**A search among crystals that contain iridium for a crystal with a given formation energy**

We look for a crystal among 13 crystals that contain iridium whose formation energy is −1.9440 eV/atom, to within 0.0200 eV/atom. Each candidate is calculated separately with PBE, using VASP.

For each candidate, the mean nearest-neighbour distance is known from previous calculations, as listed here.

```
candidate,mean nearest-neighbour distance (Å)
RhIr (Pmmm),2.716
Li2ScTaIr4 (R-3m),2.643
MnNi5Ir6 (P4/mmm),2.597
PdIrGe2 (Pmc2_1),2.495
IrSO (Cmmm),2.127
NiPdIr2Si4 (Pm),2.395
Ti2IrRuO8 (Cmm2),1.953
AlNiCuIr (R3m),2.475
Al8Cu3Ir (C2),2.516
HgIrO3 (Cmcm),2.103
Fe4NiPtIr2 (C2/m),2.597
NdAuIrSi3 (P-6m2),2.657
Mn2Ir2SiSn (Pmn2_1),2.520
```

For crystals that contain iridium, earlier results indicate that the formation energy is mostly higher when the mean nearest-neighbour distance is larger. The next candidate is chosen with this in mind. We start with Li2ScTaIr4 and obtain a formation energy of −0.5622 eV/atom. The result is above the target. We therefore choose a candidate with a smaller mean nearest-neighbour distance, namely HgIrO3 (2.103 Å), and obtain −0.4568 eV/atom. Against expectation, the value for HgIrO3 moved away from the target. We keep in mind that the mean nearest-neighbour distance is only a rough guide and carry on. We are above the target and go to a smaller mean nearest-neighbour distance: the calculation for Ti2IrRuO8, with a mean nearest-neighbour distance of 1.953 Å, yields −1.9330 eV/atom. That meets the target of −1.9440 eV/atom, so the search stops with this crystal.